This section determines the strain along [001] under uniaxial stress required for Sc2InN3 (P4/mmm) to reach a density of 5.64 g/cm³ within 0.01 g/cm³. All runs were performed in the unnamed code at the r2SCAN level. No settings other than 0, +1.5, +3 and +4.5 % are accessible in the calculations.

Starting at +3 % gave 5.69 g/cm³.

Because stretching a crystal usually lowers its density, a result that is too high indicates on which side the next setting lies. +4.5 % was therefore run, giving 5.64 g/cm³. With this result inside the tolerance, the search was concluded after two runs.